Which of 12 crystals with the cubic perovskite structure has an elastic constant C12 of 83.98 GPa, within 4.00 GPa? The elastic constant C12 is calculated for one candidate at a time with PET-OMAD-S in UPET. The table lists the mean nearest-neighbour distance of each candidate, taken from earlier calculations.

| candidate | mean nearest-neighbour distance (Å) |
|---|---|
| RbCdCl3 | 2.80 |
| CsSnI3 | 3.31 |
| BaTiO3 | 2.15 |
| SrWO3 | 2.15 |
| CsPbI3 | 3.38 |
| RbGeI3 | 3.15 |
| KCdCl3 | 2.79 |
| CsGeI3 | 3.16 |
| BaNbO3 | 2.21 |
| CsCaF3 | 2.43 |
| SrHfO3 | 2.22 |
| RbHgBr3 | 2.98 |

In earlier results on crystals with the cubic perovskite structure, the elastic constant C12 was mostly lower for those with a larger mean nearest-neighbour distance. This trend guides the choice. RbHgBr3 is calculated first and gives 18.73 GPa. The last result is below the target, so BaNbO3 follows, whose mean nearest-neighbour distance of 2.21 Å is smaller. It yields 98.50 GPa. By a linear estimate, the target corresponds to a mean nearest-neighbour distance of about 2.35 Å. The next candidate is CsCaF3, nearest at 2.43 Å, which gives 25.88 GPa. A straight line through the two latest results reaches the target at a mean nearest-neighbour distance near 2.25 Å. SrHfO3 has the closest mean nearest-neighbour distance of the remaining crystals, 2.22 Å, and yields 74.99 GPa. The search is complete without a hit. Its guiding rule, applied to the results, places the mean nearest-neighbour distance of the wanted crystal between 2.21 Å and 2.22 Å. All untried candidates fall outside this window. The closest value, 74.99 GPa, was found for SrHfO3.